Tuning the volume per atom of Al7Ni5Pt2 (P2/m) by share of Ni replaced by Co

The share of Ni replaced by Co is sought at which the volume per atom of Al7Ni5Pt2 (P2/m) comes to 12.47 Å³, within 0.02 Å³. The volume per atom is calculated with SevenNet-l3i5 in SevenNet. Restriction: the setting is limited to 0, 60, 80 and 100 %.

The first run is at 80 % and gives 12.58 Å³. The value is too high. One run does not give the direction, so a second run follows at 60 %: 12.65 Å³.

The last step went the wrong way, so 100 %, on the other side, is next. It gives 12.46 Å³. The result lies within the tolerance around the target 12.47 Å³. The search stops after three runs.